Finding the strain along [001] under uniaxial stress that gives MgZnSi2N4 (P2_1) a chosen volume per atom

This part searches for a value of the strain along [001] under uniaxial stress that brings the volume per atom of MgZnSi2N4 (P2_1) to 10.69 Å³. Results within 0.01 Å³ count as a match. The method is MACE-MPA-0, and the program is MACE. Runs are possible only at the following settings: -4.5, -3, -1.5 and 0 %.

At 0 %, the first run gives 10.75 Å³. So far the result is too high. Since stretching a crystal usually gives it more volume, the next setting should be −1.5 %. The run with −1.5 % gives 10.68 Å³. This result is within the tolerance of the target. The search ends here. Interpolation between the runs suggests that 10.69 Å³ is reached exactly at about −1.29 %.